# Finding a crystal with a chosen minimum direct gap among crystals of space group C2

Here we search 10 crystals of space group C2 for a minimum direct gap of 3.819 eV within 0.100 eV. We run PBE calculations in CP2K 2026.2, one candidate after the other. The structures used here had already been relaxed with another method, LDA. Here are the candidates together with their known mean atomic mass.

```
candidate      mean atomic mass (u)
Si2SnO6                       30.10
LaScNb2O8                     41.47
LaLuNb2O8                     52.31
Si3GeO8                       23.74
LaNb2AlO8                     39.97
Mg5CdTe6                      83.29
ZrHf2Si2SnO12                 45.28
Li2TaNbO6                     38.37
LaYNb2O8                      45.13
CdHg5Te6                     156.75
```

We can use what is known about crystals of space group C2. In earlier results, those with a higher mean atomic mass mostly had a smaller minimum direct gap, and we choose the next candidate accordingly.

1. The search starts at Mg5CdTe6, and the minimum direct gap we obtain is 1.193 eV.
2. The result is below the target, so the next candidate should have a lower mean atomic mass. We take Si3GeO8, whose mean atomic mass is 23.74 u, and get 5.021 eV.
3. The linear estimate gives a mean atomic mass of about 42.44 u. The nearest candidate left is LaScNb2O8, whose mean atomic mass is 41.47 u, and its result is 3.408 eV.
4. Fitting a straight line through the last two points, we aim for a mean atomic mass of about 36.95 u. That leads us to Li2TaNbO6 (38.37 u), which gives 3.848 eV.

That is within the tolerance, so this crystal is the one we wanted.